Solving for strain along [0001] under uniaxial stress: the volume per atom of InAlN2 (P3m1)

The task: find the strain along [0001] under uniaxial stress at which InAlN2 (P3m1) has a volume per atom of 13.29 Å³, to within 0.01 Å³. We compute with LAK in VASP 6.6.1. The set of possible settings consists of 0, +0.5, +1 and +1.5 % and nothing in between.

The first run, at 0 %, gives 13.26 Å³.

We know that stretching a crystal usually gives it more volume. With the current value too low, this points to +0.5 %, which yields 13.29 Å³.

That is close enough to the target 13.29 Å³, and the search ends. It takes two runs in total.